A crystal with a density of 3.87 g/cm³ (tolerance 0.10 g/cm³) is sought among 12 crystals that contain chlorine. Each candidate is calculated in turn, using PBEsol in VASP 6.6.1. Already available for all candidates is the mean atomic mass:

```
candidate             mean atomic mass (u)
AuCl (rock salt)                       116
CaCdAsCl (P-6m2)                        66
RbClO3 (P2_1/m)                         34
Rb2LiInCl6 (P4/mmm)                     51
PbICl (half-Heusler)                   123
Cs2Pb2Br5Cl (I4/mmm)                   112
CsMnCl3 (R-3m)                          59
Cs2TlBiCl6 (Fm-3m)                      89
Cd2Ge2N3Cl3 (R3)                        52
Cs2IrCl6 (Fm-3m)                        75
Rb2TeCl6 (Fm-3m)                        57
Mg4AsNCl2 (I-4m2)                       32
```

The selection was guided by earlier results for crystals that contain chlorine, according to which those with a higher mean atomic mass mostly have a higher density. Starting with CsMnCl3, a density of 3.63 g/cm³ is obtained. Since the result is too low, CaCdAsCl follows, its mean atomic mass being higher at 66 u. It gives 3.91 g/cm³. This result meets the target of 3.87 g/cm³, so the crystal sought has been found, after two runs.